# Films with (110) faces screened for a given ionisation energy

An ionisation energy of 5.908 eV, within 0.060 eV, is looked for among 13 films with (110) faces. Candidates are calculated singly with r2SCAN in the unnamed plane-wave code.

The band gap of each candidate, known from earlier calculations, is listed in the table below.

| candidate | crystal structure | film | band gap (eV) |
|---|---|---|---|
| SiO2(110) | rutile | 5.9 Å | 5.08 |
| Pb2SeS(110) | P4mm | 15.3 Å | 1.03 |
| SnSeS(110) | Imma | 8.0 Å | 1.00 |
| CdSiBi2(110) | I-42d | 4.6 Å | 0.54 |
| NbN(110) | I4_1md | 13.4 Å | 0.47 |
| AlWO4(110) | C2/m | 4.8 Å | 1.30 |
| BAs(110) | zinc blende | 8.5 Å | 0.70 |
| ZrGeTe4(110) | Cmc2_1 | 7.7 Å | 0.56 |
| CdSe(110) | zinc blende | 6.6 Å | 1.87 |
| MgHgTe2(110) | I-42d | 9.1 Å | 1.84 |
| InP(110) | zinc blende | 16.6 Å | 1.34 |
| KCl(110) | rock salt | 6.8 Å | 4.91 |
| SrCaTe2(110) | P4/mmm | 16.2 Å | 2.17 |

For films with (110) faces, earlier results indicate that the ionisation energy is mostly higher when the band gap is larger. This trend was applied when selecting candidates.

NbN(110) is calculated first, and its ionisation energy comes out as 2.945 eV. With the result below the target, KCl(110) is calculated next, as its band gap of 4.91 eV is larger. This yields 5.925 eV. This crystal matches the target of 5.908 eV within the tolerance and is taken as the result of the search.